Here the task is to tune the biaxial strain in the (001) plane until the volume per atom of In2CdSnSb4 (Cm) is 34.1 Å³, within 0.1 Å³. The runs are done with PET-OMAD-S in UPET 0.3.1. Keep in mind that runs exist for -0.75, 0, +0.75 and +1.5 % only.

Our first run is at 0 %. The result is 34.4 Å³. At this point the result is too high, and stretching a crystal usually gives it more volume. The search therefore continues with -0.75 %, which yields 34.1 Å³. This meets the target: at -0.75 % the result is 34.1 Å³, after two runs in total.